# The ionisation energy of films with (10-10) faces and a search for a target value

Using HSE03 in VASP 6.6.1, I calculate the ionisation energy of one candidate at a time until one of 10 films with (10-10) faces reaches 5.200 eV, within 0.060 eV. Before these calculations, I relaxed the crystal structures with PBEsol.

The following table lists the band gap for every candidate, as known from earlier calculations.

```
candidate               crystal structure                    film  band gap (eV)
MgO(10-10)                       wurtzite                   5.7 Å          4.140
CuH(10-10)                       wurtzite                  12.2 Å          1.210
AlGaCu2O4(10-10)                    P-3m1                  12.6 Å          2.104
InAs(10-10)                      wurtzite                  14.9 Å          0.923
AlAs(10-10)                      wurtzite                   6.9 Å          2.068
AlF3(10-10)                          R-3c                   7.1 Å          8.000
AlGaInAs3(10-10)                        –  7 Å, As at the surface          1.440
CdTe(10-10)                      wurtzite                  15.9 Å          1.781
HgTe(10-10)                      wurtzite                   8.0 Å          1.133
Al2Ga2In2Sb3As3(10-10)                  –  7 Å, Sb at the surface          0.624
```

Earlier results on films with (10-10) faces link a larger band gap to a higher ionisation energy in most cases, and I rely on that when picking candidates.

First I calculate CuH(10-10), which gives 4.980 eV. Since the value is too low, I choose a crystal with a larger band gap, namely AlGaInAs3(10-10) at 1.440 eV. Its result is 5.184 eV. This candidate is the one I wanted, found after two runs.